Target: an in-plane stress of 5.969 GPa for SiSnC2 (P3m1), within 0.600 GPa. Calculations with PBE in VASP 6.6.1 search over biaxial strain in the (0001) plane. Available settings for runs: -1.6, -0.8, +0.8 and +1.6 %, and none in between.

Run one: -1.6 %, with -6.639 GPa. Because more stretching needs more tensile stress, a value that is too low points to -0.8 %. That setting gives -3.204 GPa.

On a straight line through the last two points, the target lies at about +1.34 %. A run at the nearest setting, +1.6 %, gives 5.774 GPa. That meets the target of 5.969 GPa within tolerance. The search stops here, after three runs.